We look for the pressure that brings the band gap of SrTi2SnO6 (P4/mmm) to 1.42 eV, allowing a deviation of 0.01 eV. Each run uses PBEsol in VASP 6.6.1. Runs are possible at 0, 2, 4 and 8 GPa and at no other setting.

Starting at 0 GPa, we obtain 1.46 eV. Next comes 4 GPa, which gives 1.42 eV. It is chosen because the first run, made at the extreme setting, gave a value that was too high, so only settings on the opposite side are left to try. That result is close enough to 1.42 eV, and the search stops after two runs.